For B2SbAs (R3m), I look for the pressure at which the mean nearest-neighbour distance comes to 2.1101 Å, within 0.0020 Å, using PET-OMat-S in UPET. The available runs cover 0, 2, 4 and 8 GPa, with nothing in between.

The first run, at 8 GPa, gives 2.0890 Å.

The value so far is too low. Since pressure usually brings the atoms closer together, I move to 2 GPa, which gives 2.1217 Å.

Drawing a straight line through the last two results, I expect the target near 4.1 GPa. I run the nearest available setting, 4 GPa, and get 2.1101 Å.

This lies within the tolerance, so I stop the search.

The table below lists all the runs I describe above, in the order I ran them.

```
pressure (GPa),mean nearest-neighbour distance (Å)
8,2.0890
2,2.1217
4,2.1101
```